**Solution: the share of S replaced by Se needed for a given density of ZnS (zinc blende)**

At which share of S replaced by Se does the density of ZnS (zinc blende) reach 4.586 g/cm³, within 0.050 g/cm³? Calculations with PBE in GPAW 26.7.0 answer this. Runs are possible at 0, 25, 50, 75 and 100 % and at no other setting.

At 100 %, the first calculation gives 5.105 g/cm³. Next comes 75 %, which gives 4.872 g/cm³. It is chosen because the first run, made at the extreme setting, gave a value that was too high, so only settings on the opposite side are left to try. A linear estimate based on the last two runs gives about 44 %. Running at the nearest setting, 50 %, yields 4.614 g/cm³. The search is therefore complete after three runs, with the result within the tolerance.